The question is which of 8 crystals of space group P3m1 reaches a transverse speed of sound of 3.406 km/s, to within 0.050 km/s. Each candidate is calculated in turn using PET-OMat-S in UPET. For each candidate, the volume per atom was already available from earlier calculations:

```
candidate,volume per atom (Å³)
CuPtIr,14.1
Al2GaSbAs2,25.8
Ga6PN5,13.0
ZrHf4NbN6,11.6
AlGaInSb3,32.3
AlGaInAs3,25.6
MnZnCd2O4,15.1
AlGaInP3,22.7
```

For crystals of space group P3m1, earlier results show that a larger volume per atom mostly goes with a lower transverse speed of sound, and the choice of candidates followed this trend.

The first calculation, for AlGaInP3, gives 3.268 km/s. The value lies below the target. The next candidate, MnZnCd2O4, has a smaller volume per atom of 15.1 Å³ and gives 2.101 km/s. MnZnCd2O4 moves the result away from the target instead of closer, so other factors besides the volume per atom matter. The search goes on. Since the value is too low, the next candidate is ZrHf4NbN6, with a smaller volume per atom of 11.6 Å³. Its result is 3.378 km/s. This crystal meets the target within the tolerance, which ended the search after three runs.